## Lattice parameter c of BaSrCoNiO5 (Pmmm) as a function of pressure

The goal is the pressure at which BaSrCoNiO5 (Pmmm) has a lattice parameter c of 5.512 Å, to within 0.005 Å. Runs use PBE in Quantum ESPRESSO. Runs are restricted to 0, 2, 4, 6 and 8 GPa, and no other settings can be requested.

We start at 0 GPa and obtain 5.590 Å. The current result is too high, and pressure usually shortens the lattice parameters. The search therefore moves to 4 GPa and obtains 5.536 Å. The last two runs, joined by a straight line, point to about 5.8 GPa. The closest setting we can use is 6 GPa, giving 5.511 Å. This meets the target of 5.512 Å within tolerance, and the search ends after three runs in total.

All runs from this page are collected below in the order they were carried out.

| pressure (GPa) | c (Å) |
|---|---|
| 0 | 5.590 |
| 4 | 5.536 |
| 6 | 5.511 |